### Finding the strain along [100] under uniaxial stress that gives B3AsN2 (I-4m2) a chosen band gap

At which strain along [100] under uniaxial stress does the band gap of B3AsN2 (I-4m2) reach 0.34 eV, within 0.03 eV? Calculations with r2SCAN+rVV10 in VASP 6.6.1 answer this. All structures had first been relaxed, using PBEsol. Calculations are available only at -3, -2, -1 and 0 %.

The first run, at 0 %, gives 0.99 eV.

At the first setting, which lies at one end of those available, the value is too high. It follows that the next candidate is -1 %. This run gives 0.81 eV.

The last two runs, joined by a straight line, point to about -3.6 %. At -3 %, the nearest available setting, the value is 0.32 eV.

This is within the tolerance, so the search ends after three runs.